**Selection of a crystal by minimum direct gap from crystals of space group R-3m**

Among 14 crystals of space group R-3m, a crystal with a minimum direct gap of 3.9 eV, within 0.4 eV, was sought by calculating the minimum direct gap of one candidate after another with G0W0@PBE in VASP. Before the calculations, the structures were relaxed with PBE. The table below gives the known mean atomic mass of every candidate.

```
candidate  mean atomic mass (u)
Sr2TeO                     79.7
HfSnO4                     60.2
ScGaN2                     35.7
CsBiO2                     93.5
NaScF4                     24.0
KScO2                      29.0
Mg3ZnO4                    25.3
CaCN2                      20.0
NaHF2                      15.5
YGaN2                      46.7
Cs2O                       93.9
InCo3SnS2                  67.8
KBiS2                      78.0
ZrHfO4                     55.6
```

Earlier results for crystals of space group R-3m show that those with a higher mean atomic mass mostly have a smaller minimum direct gap, and this trend guided the choice.

For CsBiO2, the first crystal calculated, the minimum direct gap is 2.1 eV. The result lies below the target, and the search moves to a lower mean atomic mass. For KBiS2 (78.0 u) the calculation yields 2.5 eV. A straight line through the last two results puts the target at a mean atomic mass of about 23.7 u. Of the remaining candidates, NaScF4 comes closest with 24.0 u, and it gives 10.7 eV. According to a linear estimate, the target corresponds to a mean atomic mass of about 68.8 u. The candidate closest to this among those left is InCo3SnS2 (67.8 u), with a result of 0.6 eV. The straight line connecting the two most recent results reaches the target at a mean atomic mass of about 53.5 u, so ZrHfO4, with 55.6 u, is calculated next. It gives 5.0 eV. A linear estimate from the two latest results places the target near a mean atomic mass of 58.6 u. The nearest remaining crystal is HfSnO4 (60.2 u), which yields 3.9 eV. This crystal is therefore the one that was sought, and the search ended there.